In this example we ask which of 11 crystals that contain iron has a minimum direct gap of 1.22 eV, within 0.09 eV. The minimum direct gap is calculated for one candidate at a time, using r2SCAN in GPAW 26.7.0. Earlier calculations have already given the mean nearest-neighbour distance of every candidate. These values are collected in the following table.

```
candidate              mean nearest-neighbour distance (Å)
NbFeBi (half-Heusler)                                2.620
FeSb2S4 (Pnma)                                       2.364
BiFeO3 (R3c)                                         2.017
Mg2FeH6 (Fm-3m)                                      1.704
Ca2FeH6 (Fm-3m)                                      1.791
BaCdFeH6 (F-43m)                                     1.820
Fe2Ge3 (P-4c2)                                       2.307
Zn2FeH6 (Fm-3m)                                      1.681
NbFeSb (half-Heusler)                                2.567
TaFeSb (half-Heusler)                                2.563
FeSi (P2_13)                                         2.266
```

Earlier results for crystals that contain iron show that those with a larger mean nearest-neighbour distance mostly have a smaller minimum direct gap. We use this trend to guide our choice. To begin with, we calculate Zn2FeH6 and find a minimum direct gap of 2.61 eV. Since the value is too high, the next candidate should have a larger mean nearest-neighbour distance. We take Fe2Ge3 (2.307 Å) and find 0.32 eV. If we draw a straight line through the last two results, we expect the target near a mean nearest-neighbour distance of 2.061 Å. The closest remaining crystal is BiFeO3 (2.017 Å), which yields 1.97 eV. The result exceeds the target. Following the rule of thumb, we move to a larger mean nearest-neighbour distance and calculate FeSi, whose mean nearest-neighbour distance is 2.266 Å. The result is 0.34 eV. At this point the search has no crystal to propose. With 1.22 eV as the goal, the results so far and the rule we followed indicate a mean nearest-neighbour distance between 2.017 Å and 2.266 Å for the wanted crystal. None of the remaining candidates has a value in that range. For reference, the closest result was that of BiFeO3, at 1.97 eV.